### Screening crystals that contain antimony by effective hole mass: a guide for beginners

Here we search among 12 crystals that contain antimony for a crystal with an effective hole mass of 0.484 mₑ, give or take 0.050 mₑ. Each candidate is calculated separately with PBE in SIESTA 5.4.2. The minimum direct gap of each candidate is already known from earlier calculations, and the table below lists it.

```
candidate      structure  minimum direct gap (eV)
Sr4Sb2O           I4/mmm                     1.28
NbPb2SbO6           Amm2                     1.64
K2CuSb              Cmcm                     1.30
ScPtSb      half-Heusler                     0.88
LaZn2SbO6            R-3                     2.58
Al5Sb2As2P           R3m                     0.55
B3SbP2             I-4m2                     0.56
Al2GaSb2As          Imm2                     0.47
TiCdSb2S6             R3                     0.93
K2AuSbCl6          Fm-3m                     1.55
OsSb2               Pnnm                     0.73
TiZnSb2S6             R3                     0.87
```

Earlier work on crystals that contain antimony shows a trend that helps here, since a larger minimum direct gap tends to come with a larger effective hole mass. Following this trend, we can pick the next candidate more sensibly.

A first calculation for TiCdSb2S6 gives 0.625 mₑ. Since the result is too high, the next candidate should have a smaller minimum direct gap. OsSb2, at 0.73 eV, gives 0.462 mₑ. Since this result falls within the tolerance, we have found the crystal that matches 0.484 mₑ, after two runs.